### Tuning the volume per atom of HfTi3O8 (Cmmm) by biaxial strain in the (010) plane

Calculations with CHGNet 0.3.0 in the chgnet package are used to find the biaxial strain in the (010) plane at which HfTi3O8 (Cmmm) attains a volume per atom of 11.36 Å³, to within 0.03 Å³. Runs can be carried out at -1.5, -0.75, 0, +0.75 and +1.5 %, and at no other setting.

The opening run is made at 0 % and gives 11.17 Å³. The value obtained so far is too low. Since stretching a crystal usually gives it more volume, the next run uses +0.75 %, which gives 11.30 Å³.

The last step did not go far enough, so +1.5 % follows, with a result of 11.43 Å³. No available setting meets the target within the tolerance. The target of 11.36 Å³ lies between the results for the neighbouring settings +0.75 % and +1.5 %, but neither result is close enough. The nearest is +0.75 %, with 11.30 Å³, and a linear interpolation between the two reaches the target at about +1.10 %.